Which of 10 point defects in crystals that contain bismuth has a defect formation energy of 1.731 eV, within 0.200 eV? I calculate the defect formation energy with MACE-MPA-0 in MACE 0.3.16, one candidate at a time.

Before starting, I list the outward shift of the neighbours of the candidates, which earlier calculations have already provided.

```
candidate  crystal structure                                                       defect  mean outward shift of neighbours (Å)
ZrCoBi          half-Heusler                          Bi-on-Co antisite, cell of 24 atoms                                  0.26
LaAl2BiO6              I-42m                                 Al vacancy, cell of 39 atoms                                  0.11
SiBiTe3                    –                   Si-on-Bi antisite, sheet, cell of 30 atoms                                 -0.31
Ti4GaBiC2              P-6m2                           Ga-on-C antisite, cell of 32 atoms                                  0.25
TlBiS2                  R-3m                          Bi-on-Tl antisite, cell of 28 atoms                                 -0.28
BiSbTe2Se                  –                          Bi vacancy, sheet, cell of 19 atoms                                  0.08
InNi3Bi                P-6m2                                 Bi vacancy, cell of 29 atoms                                 -1.09
BiSbTeSe2                  –  Se vacancy (next to 2 Bi and 1 Sb), sheet, cell of 19 atoms                                 -0.05
Bi2SeO2               I4/mmm                                 Se vacancy, cell of 24 atoms                                  0.00
YGa2BiO6                  R3                   Ga vacancy (site 1 of 2), cell of 29 atoms                                  0.27
```

For point defects in crystals that contain bismuth, a larger outward shift of the neighbours has mostly gone with a higher defect formation energy in earlier results, and this guides my choice.

Starting with the Si-on-Bi antisite in SiBiTe3, I find 1.020 eV. Since the value is too low, I move to the Bi-on-Tl antisite in TlBiS2, whose outward shift of the neighbours is larger at -0.28 Å. The result is 1.014 eV. The result for the Bi-on-Tl antisite in TlBiS2 moved away from the target, against the rule of thumb, so outward shift of the neighbours is not all that counts. I continue the search. I need a higher value, so I go to a crystal with a larger outward shift of the neighbours. For the Se vacancy in BiSbTeSe2, with -0.05 Å, I get 1.364 eV. The last two results, joined by a straight line, point to an outward shift of the neighbours of about 0.19 Å. I pick the Ga-on-C antisite in Ti4GaBiC2, the nearest remaining candidate with 0.25 Å, which gives 3.366 eV. A straight line through the last two results puts the target at an outward shift of the neighbours of about 0.00 Å. Of the candidates left, the Se vacancy in Bi2SeO2 comes nearest (0.00 Å), and it gives 1.578 eV. With this result I have found the crystal I was looking for.